Sought: a crystal, out of 11 crystals that contain gold, whose Fermi velocity is within 0.400 ×10⁵ m/s of 6.121 ×10⁵ m/s. Method: rev-vdW-DF2. Program: VASP. One candidate per run. Known mean atomic mass of the candidates:

| candidate | mean atomic mass (u) |
|---|---|
| InAu2Pd (Pmmm) | 154 |
| Cu2AgAu (I4/mmm) | 108 |
| AuO2 (R-3m) | 76 |
| ZnAu (CsCl type) | 131 |
| InAuO2 (P4mm) | 86 |
| AuF (I4/mmm) | 108 |
| InNiAu2 (Pmmm) | 142 |
| AuO2 (Fmmm) | 76 |
| AuBBrN (P3m1) | 75 |
| AuN2 (Fmmm) | 75 |
| GaAuO2 (R3m) | 75 |

For crystals that contain gold, earlier results indicate that the Fermi velocity is mostly higher when the mean atomic mass is higher. This is used to select candidates.

1. InNiAu2 is taken first. Result: 4.949 ×10⁵ m/s.
2. Since the result falls short of the target, the search turns to InAu2Pd, whose mean atomic mass is higher, at 154 u. Its result is 6.356 ×10⁵ m/s.

This crystal satisfies the tolerance for the target value 6.121 ×10⁵ m/s, which ends the search after two runs.